## Search among crystals of space group Cmmm for a given maximum zone-centre phonon frequency without LO shift

The question is which of 8 crystals of space group Cmmm reaches a maximum zone-centre phonon frequency without LO shift of 1022.85 cm⁻¹ to within 20.00 cm⁻¹. Candidates are calculated one after another with SevenNet-0 in SevenNet. For each candidate, the mean nearest-neighbour distance is already available from previous calculations, as follows.

| candidate | mean nearest-neighbour distance (Å) |
|---|---|
| NbAl3O7 | 1.8911 |
| Re2MoO9 | 1.8951 |
| ZrRu2Pb3O9 | 2.1133 |
| GeSnO4 | 1.9519 |
| MnCu3 | 2.5761 |
| La4TeSO4 | 2.5992 |
| W2SO9 | 1.7955 |
| BaTi3Pb2O9 | 2.1551 |

For crystals of space group Cmmm, previous results show that the maximum zone-centre phonon frequency without LO shift is mostly lower where the mean nearest-neighbour distance is larger. The next candidate is chosen with this in mind.

The search starts with BaTi3Pb2O9, which gives 715.89 cm⁻¹. Below target. Next: NbAl3O7, smaller mean nearest-neighbour distance (1.8911 Å). Result: 1009.73 cm⁻¹. That identifies the crystal in question, and the search stops here.